A worked search through films that contain chlorine for a given electron affinity

Among 14 films that contain chlorine, the one with an electron affinity of 1.4 eV is to be found, to within 0.1 eV. The candidates are calculated one at a time in VASP with r2SCAN.

For each candidate, the mean nearest-neighbour distance has been calculated before. The values are as follows.

```
candidate,crystal structure,film,mean nearest-neighbour distance (Å)
Cs3BrCl2(10-10),P-3m1,8.6 Å,3.2896
CuCl(110),zinc blende,5.6 Å,2.2518
CsCrCl3(100),C2/m,6.2 Å,2.6212
Ba2TlPCl2(11-20),P-6m2,8.9 Å,3.0233
Rb2CuBr2Cl2(001),Cmce,7.1 Å,2.6061
Cs2NaInCl6(110),Fm-3m,7.4 Å,2.7419
Cs2SnCl6(111),Fm-3m,11.9 Å,2.7201
CsGeCl3(11-20),R3m,7.7 Å,2.5742
BaCl2(111),fluorite,16.7 Å,3.1635
Cu2AsCl(11-20),P3m1,5.0 Å,2.3070
YClO(100),P4/nmm,7.7 Å,2.4149
BaClF(100),P4/nmm,4.4 Å,2.7126
CaCl2(010),Pnnm,16.2 Å,2.7158
Rb2ICl(110),P4/mmm,5.8 Å,3.3907
```

In earlier results for films that contain chlorine, crystals with a larger mean nearest-neighbour distance mostly showed a smaller electron affinity. Candidates are therefore picked with this trend in mind. The search is started with Rb2ICl(110). Its electron affinity comes out as 1.1 eV. This result is too low, so a crystal with a smaller mean nearest-neighbour distance is chosen next: Cs3BrCl2(10-10), whose mean nearest-neighbour distance is 3.2896 Å. It gives 1.2 eV. If a straight line is drawn through the last two results, the target is expected at a mean nearest-neighbour distance of about 3.0874 Å. The closest candidate left is Ba2TlPCl2(11-20) (3.0233 Å), for which 2.2 eV is obtained. The next candidate is chosen with a straight line through the last two results, which meets the target at a mean nearest-neighbour distance of about 3.2363 Å. This is closest to BaCl2(111) (3.1635 Å), which gives 1.4 eV. This result lies within the tolerance, and the search among the crystals is stopped here after four runs.